## How to screen films that contain silicon for a target ionisation energy

This search goes through 13 films that contain silicon to find one with an ionisation energy of 2.9 eV, within 0.2 eV. The ionisation energy is calculated with PBEsol in CP2K 2026.2, one candidate at a time.

The table below collects the band gap for all candidates, known from earlier calculations.

| candidate | crystal structure | film | band gap (eV) |
|---|---|---|---|
| TiPdSi2(010) | Pmc2_1 | 4.8 Å | 0.18 |
| SiC(110) | zinc blende | 9.2 Å, H-capped | 1.97 |
| Al2SiO5(001) | Cmcm | 9.1 Å | 5.12 |
| Si5Se2O8(0001) | – | 9 Å, Se at the surface | 2.33 |
| Si2GeC(100) | Pmn2_1 | 10.1 Å | 0.26 |
| ZnSiN2(100) | Pna2_1 | 10.5 Å | 2.05 |
| SiGe(110) | zinc blende | 11.8 Å, H-capped | 1.00 |
| Ca4SiGe(101) | P4/mmm | 8.2 Å | 0.78 |
| SiGe3(110) | C2/m | 3.8 Å, H-capped | 2.62 |
| Ca2Si(111) | antifluorite | 8.3 Å | 0.84 |
| Y2Si2O7(110) | C2/m | 10.7 Å | 4.29 |
| Ge2SiN4(010) | P2_1/m | 4.5 Å | 0.50 |
| SiO2(0001) | – | 9 Å, O at the surface | 3.64 |

Earlier results for films that contain silicon show that those with a larger band gap mostly have a higher ionisation energy. We can use this to guide the choice.

Starting with Y2Si2O7(110), the calculation yields 6.5 eV. Because the result is too high, we choose Ca2Si(111), whose band gap of 0.84 eV is smaller. Its result is 2.8 eV. This crystal matches the target, which ends the search after two runs.